Which of 13 crystals of two elements reaches a density of 15.17 g/cm³, within 0.50 g/cm³, is settled by calculation. With r2SCAN in the unnamed code, the candidates are treated one at a time. Before any calculation, we have the mean atomic mass of each candidate, as listed below.

| candidate | mean atomic mass (u) |
|---|---|
| Si7C (R3) | 26.08 |
| WB4 (Immm) | 45.42 |
| ZrC (NiAs type) | 51.62 |
| BeO (zinc blende) | 12.51 |
| Ge3As4 (P6_3/m) | 73.94 |
| Mn3O4 (I4_1/amd) | 32.69 |
| Li3N (ReO3 type) | 8.71 |
| Ag6Au7 (R-3m) | 155.85 |
| CuAu2 (I4/mmm) | 152.50 |
| V2Al (P4_2/mnm) | 42.96 |
| Pt2B (Pnnm) | 133.66 |
| CuS (P4_2/mmc) | 47.80 |
| NiW (Pmma) | 121.27 |

Among crystals of two elements, a higher mean atomic mass has mostly gone together with a higher density in earlier results, and the search makes use of this. We begin with V2Al and obtain 5.18 g/cm³. The result lies below the target. We therefore turn to a crystal with a higher mean atomic mass, namely Pt2B (133.66 u), and obtain 16.96 g/cm³. A straight line through the last two points meets the target at a mean atomic mass of about 119.88 u. The nearest candidate left, NiW with 121.27 u, gives 15.45 g/cm³. Its result lies within the tolerance of the target, so this is the crystal sought, found after three runs.